Calculations with PW91 in ABINIT are used to find out at which biaxial strain in the (001) plane the minimum direct gap of HfSnO4 (Cmmm) equals 2.53 eV, to within 0.01 eV. The calculations start from structures that were relaxed earlier with PBEsol. Calculations are possible at -2.25, -1.5, -0.75 and 0 %. Settings in between these values are not covered.

Starting at −1.5 %, the calculation returns 2.48 eV. The value so far is too low, but one run gives no direction. A second run at −2.25 % gives 2.53 eV. The run at −2.25 % gives 2.53 eV, which meets the target of 2.53 eV. The search took two runs.